## Density of GaAs (zinc blende) against biaxial strain in the (110) plane, aiming for a target value

For GaAs (zinc blende), at which biaxial strain in the (110) plane does the density come to 4.985 g/cm³ within 0.010 g/cm³? This is settled by GFN1-xTB calculations in tblite. Worth bearing in mind that runs are limited to -1, 0, +1 and +2 %.

We begin at +2 %, which gives 4.851 g/cm³. 0 % was chosen next because stretching a crystal usually lowers its density and the last value was too low. It comes out at 4.986 g/cm³. That is near enough to 4.985 g/cm³. Search finished after two runs.